A value of the share of Nb replaced by Ta is sought for which Nb (bcc) has a mean nearest-neighbour distance of 2.8378 Å, within 0.0004 Å. The mean nearest-neighbour distance is calculated with PBEsol using the unnamed code. Runs are limited to the following settings: 0, 25, 50, 75 and 100 %.

A first calculation is made at 100 %, with the result 2.8417 Å. The first run was made at an extreme of the available settings, and the value obtained was too high. Only the settings on one side therefore remain, and 75 % is taken next. It gives 2.8395 Å. The last two runs, joined by a straight line, put the target at roughly 56 %. The run is made at 50 %, the nearest available setting, and gives 2.8376 Å. The tolerance is met, and no further runs are needed. In all, three runs were made.

The runs described above are listed below in the order in which they were carried out.

```
share replaced (%)  mean nearest-neighbour distance (Å)
100                                              2.8417
75                                               2.8395
50                                               2.8376
```